Memo: biaxial strain in the (001) plane needed to reach a target in-plane stress for MgAl3 (Cmmm)

This memo reports a search for the biaxial strain in the (001) plane at which MgAl3 (Cmmm) has an in-plane stress of 1.458 GPa, to within 0.300 GPa. All runs use MACE-MPA-0 in MACE 0.3.16. Runs are available only at -3, -1.5, +1.5 and +3 %.

At -1.5 %, the starting point, the result is -1.704 GPa. At this stage the value is too low. Given that more stretching needs more tensile stress, +3 % is the setting to try. It returns 3.045 GPa. The next setting comes from a straight line through the last two runs, which hits the target at roughly +1.5 %. Nearest available is +1.5 %, with 1.641 GPa. Since this is within tolerance, the search ends after three runs.